**Setting the effective hole mass of Ti2SiSnO8 (Pmmm) through the pressure**

The task was to find, by calculation with vdW-DF-C09 in SIESTA, the pressure at which Ti2SiSnO8 (Pmmm) has an effective hole mass of 1.74 mₑ within 0.01 mₑ. The structures used here come from an earlier relaxation with r2SCAN, not with the method used for these values. I should say that runs are possible at 0, 4, 8 and 16 GPa and at nothing in between.

The first setting tried was 0 GPa, and it gave 1.87 mₑ. The first run was at one end of the available settings, and its result came out too high. That leaves only the settings on one side, so the next run used 8 GPa, which gives 1.78 mₑ. Since the last step helped but didn't go far enough, I continued to 16 GPa. The result was 1.72 mₑ. 8 GPa and 16 GPa are neighbouring settings, and the target of 1.74 mₑ lies between their results, but neither comes within the tolerance. The closer of the two is 16 GPa, at 1.72 mₑ. A straight line between the two results would reach 1.74 mₑ at about 13.3 GPa.

Here are all the runs described above, in the order I made them.

```
pressure (GPa)  hole mass (mₑ)
0                         1.87
8                         1.78
16                        1.72
```